Adjusting the mean nearest-neighbour distance of TiPtTe2Se2 (single layer) by strain along a shortest lattice vector under uniaxial stress

At which strain along a shortest lattice vector under uniaxial stress does TiPtTe2Se2 (single layer) have a mean nearest-neighbour distance of 2.588 Å, within 0.001 Å? Calculations with r2SCAN in VASP 6.6.1 provide the answer. Runs exist for 0, +1, +2 and +4 % and for no other settings, so the question has to be answered on this grid.

We start at +2 % and obtain 2.581 Å.

As stretching a crystal usually moves its atoms apart, and the present value is too low, the search moves towards +4 %. With this setting we obtain 2.589 Å.

At +4 % the result is 2.589 Å, which meets the target of 2.588 Å after two runs.

Between the runs, an interpolation places the exact value of 2.588 Å at about +3.75 %.